# Searching crystals that contain titanium for a target mean nearest-neighbour distance

Which of 11 crystals that contain titanium has a mean nearest-neighbour distance of 2.0389 Å, within 0.0200 Å? Mean nearest-neighbour distance is calculated one candidate at a time with PBEsol in VASP 6.6.1.

Mean atomic mass is known for all candidates and listed here:

```
candidate    structure  mean atomic mass (u)
Ti3Mo3Si5           Cm                 51.99
TiCrN2            P2/m                 31.97
TiCoSi4           Amm2                 36.52
TiNbGe2           R-3m                 71.51
Sr3Hf2TiO9      P4/mmm                 54.11
Ti3Ta3Al2C4      P-3m1                 65.70
Yb2Ti2O7         Fd-3m                 50.35
TiMnZnPb          Pmm2                 93.85
ZrTiCN          P4/mmm                 41.28
CaTi2SnO6        Fm-3m                 35.05
ZrTi2GeO8         Cmm2                 32.30
```

In earlier results for crystals that contain titanium, the mean nearest-neighbour distance is mostly larger when the mean atomic mass is higher. This is used to pick candidates.

Run 1 is Ti3Mo3Si5, with mean nearest-neighbour distance at 2.3900 Å.

The result is too high, so TiCrN2 follows, its mean atomic mass lower at 31.97 u. Result 2.0327 Å.

This crystal meets the target of 2.0389 Å within tolerance. Search ends.